We sought the biaxial strain in the (100) plane at which the strain normal to the plane of In4Te3S3 (C2/m) reaches 2.40 %, within 0.30 %, using rVV10 calculations in the unnamed plane-wave code. Runs are available at -2, -1, +1 and +2 % and at no other settings.

The first run, at -1 %, gives 1.30 %.

The current value is too low. As a crystal that is stretched in a plane usually gets thinner across it, the appropriate next setting is -2 %, and this yields 2.47 %.

This lies within the tolerance, and the search ends here.

Interpolation between the calculated points suggests that exactly 2.40 % corresponds to approximately -1.94 %.